# Searching crystals that contain phosphorus for a target estimated Vickers hardness

Can one of 13 crystals that contain phosphorus reach an estimated Vickers hardness of 4.52 GPa? A match within 0.30 GPa counts. We test candidates one after another with PET-OMat-S, run in UPET. Earlier calculations give the mean nearest-neighbour distance of each candidate. The table lists them.

| candidate | mean nearest-neighbour distance (Å) |
|---|---|
| In7As6P (R3) | 2.647 |
| GaBP2 (P3m1) | 2.088 |
| Al5SbAs3P (Cm) | 2.466 |
| Al5InP6 (P3m1) | 2.399 |
| AlGa5Sb3P3 (R3) | 2.471 |
| Al4Ga4As3P5 (Cm) | 2.404 |
| AlIn5As3P3 (Cm) | 2.558 |
| Al2Ga3Sb3AsP (Cm) | 2.517 |
| AlGa5As2P4 (Cm) | 2.398 |
| In3SbP2 (I-4m2) | 2.648 |
| Ga5As4P (I-4) | 2.442 |
| Al2AsP (R3m) | 2.410 |
| B6PN5 (R3) | 1.616 |

Earlier results give a useful hint, at least for crystals that contain phosphorus. The mean nearest-neighbour distances and estimated Vickers hardnesses mostly move in opposite directions. So a candidate with a larger mean nearest-neighbour distance likely has a lower estimated Vickers hardness.

The search begins with In3SbP2. The calculation gives 3.62 GPa.

That is too low. So the next crystal should have a smaller mean nearest-neighbour distance. We pick In7As6P, with 2.647 Å. It gives 4.03 GPa.

To bring the value up, we need a smaller mean nearest-neighbour distance. AlIn5As3P3 has 2.558 Å and gives 4.48 GPa.

The result is within the tolerance of the target value. This crystal is the answer.